This search looked for the pressure that brought the change in volume per atom of Mo (bcc) to -2.211 %, within 0.100 %, using PBE calculations in Quantum ESPRESSO. The settings open to the runs were limited to 2, 4, 6 and 8 GPa.

At 2 GPa, the first result was -0.757 %.
The value from the first run, made at the edge of the available settings, was too high. This left settings on one side only. 6 GPa came next and gave -2.181 %.
That value was close enough to -2.211 %, and the search stopped there, having taken two runs.